Our task is to find the biaxial strain in the (0001) plane that brings the mean nearest-neighbour distance of W4Te3Se5 (P3m1) to 2.5467 Å, within 0.0009 Å. Each trial is a calculation with PET-OMAD-S+D3(BJ), run in UPET. Runs can only be made at -3.6, -2.4, -1.2 and 0 %.

The first run, at 0 %, gives 2.5633 Å. Here the result is too high. Since stretching a crystal usually moves its atoms apart, we can tell where to look rather than guess. The next run uses -1.2 %, and it yields 2.5565 Å. Drawing a straight line through the last two results, we expect the target near -2.9 %. We run at -2.4 %, the closest setting available, and obtain 2.5508 Å. Following the straight line through the last two runs leads to about -3.3 %. So the next run is at -3.6 %, which yields 2.5461 Å. This is within the tolerance of the target, so the search ends after four runs.

For reference, all of these runs are collected in the table that follows. They appear in the order in which they were carried out.

```
strain (%)  mean nearest-neighbour distance (Å)
0                                        2.5633
-1.2                                     2.5565
-2.4                                     2.5508
-3.6                                     2.5461
```